Calculations with HSE06@PBE in GPAW determine the pressure at which the minimum direct gap of Ba2ZrSnO6 (P4/mmm) comes to 5.03 eV, within 0.05 eV. The crystal structures were relaxed beforehand with PBE. The available settings are limited to 0, 3, 6 and 12 GPa.

The run at 0 GPa comes first and gives 4.88 eV. The starting setting lay at the limit of the range, and its value was below the target. All remaining candidates lay on one side of it. 6 GPa was tried next and gave 5.38 eV. By a straight line through the two latest values, the target lies at about 1.8 GPa. At 3 GPa, the nearest setting, the result is 5.14 eV. Settings 0 GPa and 3 GPa are neighbours, and the target of 5.03 eV lies between their results. Neither result falls within the tolerance. The closest is 3 GPa, with 5.14 eV. A linear interpolation between the two reaches the target at about 1.7 GPa.